Among 11 crystals that contain molybdenum, one is sought whose transverse speed of sound equals 2.463 km/s to within 0.060 km/s. Candidates are calculated in turn with SevenNet-0, using SevenNet 0.13.0.

The table below gives, for each candidate, the mean nearest-neighbour distance obtained in earlier calculations.

```
candidate	structure	mean nearest-neighbour distance (Å)
CrMoC2	P-3m1	2.122
TaWMoN3	P3m1	2.192
WMo2N	P6_3/mmc	2.314
Cr2MoN3	P-3m1	2.042
NbWMo2	Heusler	2.777
WMoSiN	Pmm2	2.293
WMoN2	Cc	2.144
HfW2MoN2	P4mm	2.136
TiTa2Nb2MoN6	P-6	2.072
Nb5Pt2Mo	P-4m2	2.652
ZrMoCN	R3m	2.203
```

Earlier results for crystals that contain molybdenum show that those with a larger mean nearest-neighbour distance mostly have a lower transverse speed of sound. This guides the choice of candidates.

For WMoN2, the first candidate, the calculation yields 3.375 km/s. The value lies above the target. The search therefore turns to Nb5Pt2Mo, whose mean nearest-neighbour distance of 2.652 Å is larger, and obtains 1.987 km/s. Being too low, this result points to a crystal with a smaller mean nearest-neighbour distance. The choice falls on WMo2N (2.314 Å), which yields 2.016 km/s. The value lies below the target. The search therefore turns to TaWMoN3, whose mean nearest-neighbour distance of 2.192 Å is smaller, and obtains 2.752 km/s. The last two results, joined by a straight line, suggest a mean nearest-neighbour distance of about 2.240 Å. Among the candidates not yet calculated, ZrMoCN (2.203 Å) is closest. It gives 2.477 km/s. Since this result is within the tolerance, the crystal in question is the one looked for.